We want to find the pressure at which the density of MgAg (CsCl type) reaches 7.05 g/cm³, within 0.05 g/cm³. To answer this, we run PBEsol calculations in VASP. We are restricted here to a fixed set of settings, namely 0, 4, 8, 12 and 16 GPa.

We begin at 0 GPa, which gives 6.20 g/cm³.

We know that pressure raises the density. With the current value too low, this points to 4 GPa as the next setting, and the run there gives 6.51 g/cm³.

If we draw a straight line through the last two results, it meets the target near 11.0 GPa. We therefore run at 12 GPa, the closest available setting, and obtain 7.02 g/cm³.

Since this falls within the tolerance, the search ends after three runs.

The following table gathers every run discussed so far, listed in the order in which they were performed.

| pressure (GPa) | density (g/cm³) |
|---|---|
| 0 | 6.20 |
| 4 | 6.51 |
| 12 | 7.02 |